## Finding the strain along [1-100] under uniaxial stress that gives MgZnSe2 (P3m1) the wanted uniaxial stress

The question is at which strain along [1-100] under uniaxial stress the uniaxial stress of MgZnSe2 (P3m1) reaches -0.39 GPa, within 0.06 GPa. We answer it with PBE calculations in VASP 6.6.1. Runs exist for -1, -0.5, +0.5 and +1 %. Those are the only settings we can pick from.

The first run, at -1 %, gives -0.55 GPa.

The value so far is too low. We know that more stretching needs more tensile stress, so the next setting should lie on the side that corrects this. That points to -0.5 %, which gives -0.27 GPa.

The search ends without a match. Settings -1 % and -0.5 % are neighbours, and the target of -0.39 GPa lies between their results, but neither result is within the tolerance. The closer of the two is -0.5 %, at -0.27 GPa. Drawing a straight line between the two results, the target would be reached at about -0.71 %.